Which pressure gives Ge5PbC2 (P3m1) a lattice parameter c of 15.14 Å, within 0.04 Å, is determined here by calculations with SevenNet-0 in SevenNet 0.13.0. Runs could be performed at 0, 4, 8 and 16 GPa and at no other settings.

To begin with, a run at 0 GPa gives 15.75 Å.

Here the value was too high, and pressure usually shortens the lattice parameters. The next setting chosen on that basis was 4 GPa, giving 15.34 Å.

The direction was right, the distance not. At 8 GPa, further along, the value is 15.14 Å.

The result falls within the tolerance, which concluded the search.